## Screening crystals that contain aluminium by maximum zone-centre phonon frequency without LO shift

Which of these 11 crystals that contain aluminium has a maximum zone-centre phonon frequency without LO shift of 404.5 cm⁻¹, within 6.0 cm⁻¹? We find out by calculating one candidate after another with PBE in SIESTA. For every candidate, the mean nearest-neighbour distance is available from earlier calculations. They are listed below.

```
candidate              mean nearest-neighbour distance (Å)
AlInBi2 (R3m)                                         2.84
AlCu (Pmmn)                                           2.54
AlInSbP (R3m)                                         2.52
ZnAlPd (half-Heusler)                                 2.57
Ba2NbAlO6 (Fm-3m)                                     2.17
AlCoAg (I4mm)                                         2.52
TiAl6W (P4/mmm)                                       2.71
NbAlW (P-6m2)                                         2.70
Al3Pt (P4/mmm)                                        2.73
Al2CdCu (P-3m1)                                       2.54
YAl3 (Cu3Au type)                                     3.01
```

The choice is guided by earlier results for crystals that contain aluminium, in which a larger mean nearest-neighbour distance mostly meant a lower maximum zone-centre phonon frequency without LO shift.

We start with Ba2NbAlO6, which gives 729.4 cm⁻¹.

Too high, so we go to a larger mean nearest-neighbour distance: NbAlW (2.70 Å), which gives 265.0 cm⁻¹.

The result is below the target, so we move to a smaller mean nearest-neighbour distance. AlInSbP has 2.52 Å and gives 402.7 cm⁻¹.

This is the crystal that was sought, with a value matching 404.5 cm⁻¹.